# Searching crystals of space group Cm for a chosen band gap

The task: find, among 15 crystals of space group Cm, a crystal whose band gap equals 1.231 eV to within 0.050 eV. PBE calculations in CP2K handle one candidate at a time. The calculations start from structures already relaxed with PBEsol.

The candidates and their known mean atomic masses:

\begin{tabular}{lr}
\hline
candidate & mean atomic mass (u) \\
\hline
Mg2Zn5O7 & 34.82 \\
InAlSb2 & 96.33 \\
ZrTiN2O & 36.62 \\
Y2ScAlGaN5 & 38.95 \\
Ge2BiSb3Te4Se4 & 110.41 \\
Cr2WMo5N8 & 54.98 \\
SiSnPbC & 91.50 \\
Pt8Si5Ge3 & 119.93 \\
AlGaInAs3 & 72.72 \\
Ba2Li2Cd3Sn3 & 98.19 \\
AlIn5N6 & 57.09 \\
CaHfAl5Sb5 & 80.19 \\
Sc2AlIn3N6 & 45.45 \\
Cd3Te2Se & 111.90 \\
Hf2TiVO8 & 48.65 \\
\hline
\end{tabular}

Earlier results for crystals of space group Cm show that those with a higher mean atomic mass mostly have a smaller band gap. We use this to guide the choice. The first candidate is Ba2Li2Cd3Sn3, and its band gap comes out as 0.000 eV. The result falls short of the target. Next comes Mg2Zn5O7, whose mean atomic mass is lower at 34.82 u, and it yields 1.294 eV. A straight line through the last two results places the target at a mean atomic mass of about 37.91 u. Among the remaining candidates, Y2ScAlGaN5 comes nearest, with 38.95 u, and gives 0.922 eV. Too low, so we turn to a lower mean atomic mass and pick ZrTiN2O (36.62 u). The result is 1.245 eV. With this the target 1.231 eV is reached, and this crystal is our answer. The search uses four runs.